Matching a target band gap within a set of crystals that contain copper

Suppose we need a crystal with a band gap of 4.040 eV, within 0.100 eV, and we have 14 crystals that contain copper to choose from. The band gap is calculated with HSE06 in VASP, one candidate at a time. Before these calculations, the crystal structures had already been relaxed with a different method, PBE. The following table lists the candidates together with their mean atomic mass, which is already known.

| candidate | structure | mean atomic mass (u) |
|---|---|---|
| AlCuS2 | I-42d | 39 |
| Cu2HgSiS4 | I-4 | 61 |
| InCuSe2 | Pmn2_1 | 84 |
| Cu2PbP2Cl2 | Fmm2 | 67 |
| InCuO2 | R-3m | 53 |
| CsCuI3 | P6_3/mmc | 115 |
| LuInCu2O4 | P-3m1 | 60 |
| Cu3I2Br | Imm2 | 87 |
| GaInCu2O4 | P-3m1 | 47 |
| LiHf2CuSe5 | Cmcm | 91 |
| LaCuO2 | R-3m | 59 |
| NaHf2CuSe5 | Cmcm | 93 |
| CuCrO2 | C2/m | 37 |
| Li3CuF6 | P2_1/c | 20 |

We can let earlier results guide the search. Among crystals that contain copper, those with a higher mean atomic mass have mostly shown a smaller band gap.

The first candidate is Cu3I2Br, and the calculation gives a band gap of 2.405 eV.

To bring the value up toward the target, we pick a crystal with a lower mean atomic mass, namely LaCuO2 with 59 u. It yields 3.979 eV.

With this result we have found the crystal we were after, and no further calculations are needed. In total, the search for 4.040 eV took two runs.